Search among 11 crystals of space group I4/m for a band gap of 2.59 eV, within 0.20 eV. Each band gap is calculated separately, with mBJ in VASP. Structures: relaxed first with PBEsol, a separate method.

For each candidate the mean atomic mass is available in advance:

```
candidate  mean atomic mass (u)
Sr2TiPbO6                 52.63
Sr2ZrSnO6                 48.12
Sr2ZrHfO6                 54.09
Sr2HfTiO6                 49.76
Sr2NbBiO6                 57.31
Mg2HfSnO6                 44.18
HfGe2SnO6                 53.85
Ba2SnPbO6                 69.66
ZrHfPb2O6                 78.01
Pb5TeS4                  129.18
Sr2ZrTiO6                 41.03
```

Earlier data on crystals of space group I4/m help here. Those with a higher mean atomic mass tend to have a smaller band gap. So the mean atomic mass points to the next candidate. First candidate: Sr2HfTiO6, giving 3.82 eV. Since the result is too high, the next candidate has a higher mean atomic mass. This is Ba2SnPbO6, with 69.66 u. Its result: 1.27 eV. By a linear estimate the target lies at a mean atomic mass near 59.36 u. Among those left, Sr2NbBiO6 is closest (57.31 u). Its result: 2.67 eV. That is close enough to 2.59 eV. This crystal is the answer.